Finding the pressure that gives AlGa2P2N (Imm2) a chosen lattice parameter c

At which pressure does the lattice parameter c of AlGa2P2N (Imm2) reach 15.258 Å, to within 0.050 Å? We answer this with PBE calculations in Quantum ESPRESSO 7.5. The set of possible settings is limited to 0, 5, 10 and 20 GPa.

Starting at 20 GPa, we get 14.193 Å. The value so far is too low. Since pressure usually shortens the lattice parameters, the next run uses 10 GPa, which gives 14.676 Å. A straight line through the two latest results hits the target at about -2.0 GPa. The closest setting is 0 GPa, with a result of 15.233 Å. That is close enough to the target of 15.258 Å, and the search stops.

For reference, here are all the runs in the order they were carried out.

| pressure (GPa) | c (Å) |
|---|---|
| 20 | 14.193 |
| 10 | 14.676 |
| 0 | 15.233 |